For AlP (zinc blende), which share of P replaced by N gives a bulk modulus of 111.5 GPa within 4.0 GPa? Calculations with PET-OMAD-S in UPET 0.3.1 answer this. The run grid is fixed at 0, 25, 50, 75 and 100 %. Points between these settings cannot be run.

Start at 75 %. Result: 157.5 GPa. Too high, and one point cannot show the trend. Second run at 100 %: 193.9 GPa. A linear estimate puts the target near 43 %. The run at 50 %, the nearest available, gives 122.8 GPa. Right direction, too small a step. We go on to 25 %. Result: 101.4 GPa. The search ends without a match. 25 % and 50 % are neighbours, and their results bracket 111.5 GPa. Both miss the tolerance. The closest is 25 % at 101.4 GPa. Linear interpolation puts the target near 37 %.